**Setting the strain normal to the plane of SiC (P6_3mc) through the biaxial strain in the (10-10) plane**

Here is the question. At which biaxial strain in the (10-10) plane does the strain normal to the plane of SiC (P6_3mc) reach 0.14 %, within 0.03 %? We answer it with Tersoff calculations in LAMMPS 22 Jul 2025. Nothing between the listed points is computed. The available settings are -1, -0.5, +0.5 and +1 %.

Start with −1 %. The value comes out at 0.29 %.

Right now we are too high. From physics, a crystal that is stretched in a plane usually gets thinner across it. So the next run should use +0.5 %. That run gives −0.14 %.

Use the last two points for a linear estimate. That gives about −0.48 %. The available setting nearest to it is −0.5 %, with 0.14 %.

That result falls inside the tolerance. The search ends here, with three runs in total.